**How the minimum direct gap of WMo2Se2S4 (P3m1) depends on strain along [1-100] under uniaxial stress**

At what strain along [1-100] under uniaxial stress does the minimum direct gap of WMo2Se2S4 (P3m1) come to 0.81 eV, to within 0.01 eV? I looked for it with PBE, run in CP2K. Before these calculations, the structures were relaxed with rev-vdW-DF2. Any run would have to use one of 0, +0.75, +1.5 and +2.25 %.

Starting at 0 %, I got 0.91 eV.

My first run sat at the very end of the available settings. Its value came out too high. So the search can only move in one direction. I ran +1.5 % next. The result is 0.84 eV.

The linear estimate from the last two runs is about +2.14 %. I used +2.25 %, the closest setting, and got 0.81 eV.

So the answer is +2.25 %, where the result is 0.81 eV. The search took three runs.

I have put every run in the table below, in order.

```
strain (%)  minimum direct gap (eV)
0                              0.91
1.5                            0.84
2.25                           0.81
```